Searching among crystals of space group P1 for a given transverse speed of sound

Among 9 crystals of space group P1, one is sought whose transverse speed of sound equals 4.1 km/s to within 0.1 km/s. Candidates are calculated one by one with PBEsol in VASP. Values of the mean nearest-neighbour distance from earlier calculations are given below for all candidates.

| candidate | mean nearest-neighbour distance (Å) |
|---|---|
| Al3In2BN6 | 1.8077 |
| Cd2GeSnAsP3 | 2.4260 |
| ScInSiGeO7 | 1.7586 |
| In4Te3S3 | 2.5431 |
| SiGe3N4O2 | 1.7347 |
| YScSiGeO7 | 1.7691 |
| Al3InB2N6 | 1.7122 |
| Ti2SiGeN4O2 | 1.7482 |
| Be2SiSnSb3As | 2.3874 |

The choice is guided by earlier results for crystals of space group P1. In these, a larger mean nearest-neighbour distance mostly accompanies a lower transverse speed of sound.

1. The first candidate is Al3InB2N6. Its transverse speed of sound comes out as 5.6 km/s.
2. A value above the target calls for a larger mean nearest-neighbour distance. The choice is Be2SiSnSb3As, whose mean nearest-neighbour distance is 2.3874 Å, and its result is 2.7 km/s.
3. This is too low, so a crystal with a smaller mean nearest-neighbour distance is next: YScSiGeO7, with 1.7691 Å. It gives 3.6 km/s.
4. A value below the target calls for a smaller mean nearest-neighbour distance. The choice is SiGe3N4O2, whose mean nearest-neighbour distance is 1.7347 Å, and its result is 4.0 km/s.

This crystal is the one sought, and the search ends.